Let us find the strain along [010] under uniaxial stress at which HfSi2N4 (Pm) reaches a density of 5.60 g/cm³, to within 0.01 g/cm³. We try settings one at a time, calculating each with UPET at the PET-OMat-S level. For this exercise, a calculation can be done at -3, -2, -1 and 0 %, but not in between or beyond these values.

Our first try is at -1 %, and it comes out at 5.64 g/cm³.

With the result too high, we use a piece of physics: stretching a crystal usually lowers its density. That puts the next setting at 0 %, and the calculation gives 5.60 g/cm³.

This is within the tolerance, so the search ends here.